I used LDA in VASP to find which of 12 crystals of space group P-6m2 that contain fluorine reaches a band gap of 1.1 eV. The tolerance was 0.1 eV, and each run covered one candidate.

The formation energy of every candidate is already known from earlier calculations. I have listed them below.

| candidate | formation energy (eV/atom) |
|---|---|
| NaZnCO3F | −1.946 |
| CdCuPF | −0.668 |
| Sc2BrNF2 | −2.837 |
| ZnCdPF | −0.919 |
| KCdCO3F | −1.980 |
| KZnCO3F | −1.954 |
| La2BrNF2 | −2.990 |
| CdPbPF | −0.642 |
| Y2BrNF2 | −3.026 |
| RbZnCO3F | −1.893 |
| CdHgPF | −0.716 |
| MgCdPF | −1.194 |

Earlier results tell us something about crystals of space group P-6m2 that contain fluorine. When the formation energy is higher, the band gap is mostly smaller. I relied on that.

KZnCO3F came first. Its band gap is 1.4 eV. The value is too high. Next came RbZnCO3F, with a higher formation energy of −1.893 eV/atom. That gives 1.1 eV. So this is the crystal that meets 1.1 eV.